## Finding the share of Ga replaced by In that gives Al2Ga3As3P2 (Cm) a chosen volume per atom

At what share of Ga replaced by In is the volume per atom of Al2Ga3As3P2 (Cm) equal to 21.76 Å³, within 0.20 Å³? PET-OMAD-S calculations in UPET give the answer. The available settings are 0, 33.3, 66.7, 83.3 and 100 %, and no others can be run.

At 66.7 % the result is 23.81 Å³. The result is too high, and a single run cannot tell which way to move. At 33.3 % it is 22.75 Å³. A straight line through the two latest runs points to about 2 %. The run at 0 %, closest to it, gives 21.75 Å³. That result is close enough to 21.76 Å³. The search stops after three runs.